We seek a crystal among 12 crystals that contain silicon with a bulk modulus of 137.97 GPa, within 9.00 GPa. The bulk modulus is computed for one candidate at a time. The calculations use PBEsol in Quantum ESPRESSO.

The volume per atom of every candidate is known from earlier calculations. It is shown below.

```
candidate	volume per atom (Å³)
Ti3SiC4 (P-43m)	12.2
LaNi2Si2 (I4/mmm)	15.9
SrSi (Cmcm)	26.7
Sr2SiCN4 (C2/m)	17.6
WSi (WC type)	14.6
TiRu2Si (P4/mmm)	13.1
ZrSiO4 (I4_1/amd)	10.9
MoSi2 (I4/mmm)	13.2
Si3Sn (Fmm2)	24.5
Si3Sn (P3m1)	23.2
YAl2Si2 (P-3m1)	19.6
SiGeO4 (Cmmm)	8.6
```

Earlier results for crystals that contain silicon show a pattern. Those with a larger volume per atom mostly have a lower bulk modulus. This guides the choice.

The search begins with Si3Sn (Fmm2). It gives 69.24 GPa. This is too low. So a crystal with a smaller volume per atom comes next. That is Sr2SiCN4, with a volume per atom of 17.6 Å³. It gives 43.28 GPa. This result of Sr2SiCN4 runs against the guide. So the volume per atom is not the only thing that counts. We go on with the search. Since the value is too low, ZrSiO4 is chosen next for its smaller volume per atom of 10.9 Å³. It yields 220.70 GPa. A straight line through the last two results puts the target at a volume per atom of about 14.0 Å³. Among those left, WSi comes nearest, at 14.6 Å³. It gives 233.77 GPa. The value for WSi moved further from the target. The tendency with volume per atom does not hold here. The search proceeds. Since the value was too high, LaNi2Si2 was calculated next, as its volume per atom of 15.9 Å³ was larger. The result was 132.23 GPa. This crystal meets the target of 137.97 GPa. The search stops here.